The aim was a density of 5.546 g/cm³ for SrVO3 (cubic perovskite), to within 0.006 g/cm³, by adjusting the biaxial strain in the (001) plane. The calculations used r2SCAN+rVV10 in the unnamed plane-wave code. The available settings are limited to -1, -0.5, 0, +0.5 and +1 %, so the answer has to be taken from among these.

At 0 %, the calculation gives 5.514 g/cm³.

At this point the result is too low. It is known that stretching a crystal usually lowers its density, so the search moves to -0.5 %. This gives 5.543 g/cm³. This meets the target within the tolerance. The search is complete after two runs.